The question is which of 9 films with (11-20) faces has an electron affinity of 4.07 eV, within 0.04 eV. We calculate the electron affinity one candidate at a time, with HSE06 in VASP. The structures used here were not relaxed with the same method. They had been relaxed earlier with PBE.

From earlier calculations we already know the band gap of every candidate. They are collected here.

| candidate | crystal structure | film | band gap (eV) |
|---|---|---|---|
| GaIn2Sb2As(11-20) | P3m1 | 4.5 Å | 1.8 |
| MgCdS2(11-20) | P3m1 | 4.1 Å | 3.9 |
| AlGaPN(11-20) | P3m1 | 5.3 Å | 1.9 |
| AlP(11-20) | wurtzite | 11.7 Å | 2.6 |
| ZnTe(11-20) | wurtzite | 8.7 Å | 2.9 |
| AlInP2(11-20) | R3m | 8.1 Å | 2.2 |
| GaInSb2(11-20) | R3m | 4.5 Å | 1.6 |
| GeSnTeSe(11-20) | R3m | 19.1 Å | 0.8 |
| Sr2H3I(11-20) | P-3m1 | 10.6 Å | 3.1 |

Earlier results for films with (11-20) faces show that those with a larger band gap mostly have a smaller electron affinity, and this guides the choice. The first candidate is GaIn2Sb2As(11-20), and its electron affinity comes out as 3.56 eV. Too low. The next candidate, GaInSb2(11-20), has a smaller band gap of 1.6 eV and gives 3.61 eV. We are below the target, so we move to a smaller band gap and take GeSnTeSe(11-20) (0.8 eV). The result is 4.08 eV. At 4.08 eV, GeSnTeSe(11-20) lies within the tolerance, so the search ends after three runs.